The question was at which pressure the mean nearest-neighbour distance of HfTiSn2O6 (I4mm) reached 2.007 Å, within 0.001 Å. It was answered with PBEsol calculations in GPAW 26.7.0. Runs were available for 0, 4, 8 and 12 GPa, and only for these.

A first run was made at 0 GPa. It gave 2.011 Å. The result up to this point was too high, and pressure usually brings the atoms closer together. The search accordingly moved to 8 GPa, where the value was 2.000 Å. A straight line through the last two runs reached the target at about 2.9 GPa. The nearest available setting was 4 GPa, which gave 2.007 Å. With this the target of 2.007 Å was met within the tolerance, and the search stopped.